## Biaxial strain in the (0001) plane as a route to a target mean nearest-neighbour distance in ScIn3N4 (P3m1)

Which biaxial strain in the (0001) plane gives ScIn3N4 (P3m1) a mean nearest-neighbour distance of 2.128 Å, within 0.001 Å, is determined here by calculations with PET-MAD-S 1.6 in UPET 0.3.1. Runs could be performed at -1.6, -0.8, 0, +0.8 and +1.6 % and at no other settings.

To begin with, a run at 0 % gives 2.139 Å. Here the value was too high, and stretching a crystal usually moves its atoms apart. The next setting chosen on that basis was -1.6 %, giving 2.128 Å. Since this is within the tolerance of the target value, the search was complete after two runs.